For Ti2TaBi (P4/mmm), we look for the thickness of a film with (110) faces at which the density of states near the Fermi level equals 1.3 states/eV per atom to within 0.1 states/eV per atom. Each run uses r2SCAN in the unnamed code. We can run the calculation at 4.9, 7.4, 9.8 and 12.3 Å, but not at any other setting.

Starting from 7.4 Å, the calculation returns 1.1 states/eV per atom. This is too low, and one run does not show which way to go. A second run at 9.8 Å gives 0.9 states/eV per atom. Wrong direction: the next run goes to 4.9 Å, on the opposite side, and yields 1.4 states/eV per atom. The result is close enough to 1.3 states/eV per atom, and no further runs are needed.